The goal is a band gap of 1.54 eV, within 0.10 eV. The candidates are 14 crystals that contain selenium. We calculate them one after the other with PBE0, using VASP 6.6.1. We did not relax the structures with the same method. The relaxation was done before, with r2SCAN. The table below lists the known mean atomic mass of each candidate.

```
candidate,structure,mean atomic mass (u)
Zr2Hf2SeS7,Cm,70.23
Cd2TeSe,R3m,107.85
MnCdSe2,R3m,81.32
LaAg2SbSe2O2,P4mm,83.29
InAgSe2,I-42d,95.16
LaInAg2Se2O2,P4mm,82.43
Li2MgSnSe2S2,Pc,47.37
Bi2SeO2,I4/mmm,105.79
MgSe,zinc blende,51.64
Cd5PbSe4S2,Cm,95.77
Cd3Se2S,R3,87.87
Ga2Se3,Imm2,75.27
Na2SeO4,Fddd,26.99
Mg4Te3Se,P-43m,69.87
```

This rule holds for crystals that contain selenium in earlier results: if the mean atomic mass is higher, the band gap is mostly smaller. It guides the search. We start with MnCdSe2. Its band gap comes out as 2.10 eV. This is too high. So we pick a crystal with a higher mean atomic mass: Cd3Se2S, with 87.87 u. It gives 2.32 eV. With Cd3Se2S, we are further from the target than before. The rule of thumb is not exact, and the mean atomic mass is not the whole story. We continue. As the result exceeds the target, the search moves to a higher mean atomic mass. The next candidate, InAgSe2 (95.16 u), yields 1.58 eV. The search ends here, after three runs. This is the crystal we looked for.